Using GPAW with GLLB-SC, we search for the thickness of a hydrogen-capped film with (11-20) faces at which the minimum direct gap of SiGe (wurtzite) equals 3.845 eV, allowing 0.100 eV. The crystal structures were relaxed beforehand with r2SCAN. Runs can be performed at 3.9, 5.9, 7.8 and 9.8 Å, but not at any intermediate setting.

We start at 9.8 Å, which gives 2.607 eV.
The first run used an end setting of the range and gave a value that is too low, so only settings on one side remain. We therefore continue with 5.9 Å, which gives 3.806 eV.
That result meets the target of 3.845 eV within the tolerance, and we stop after two runs.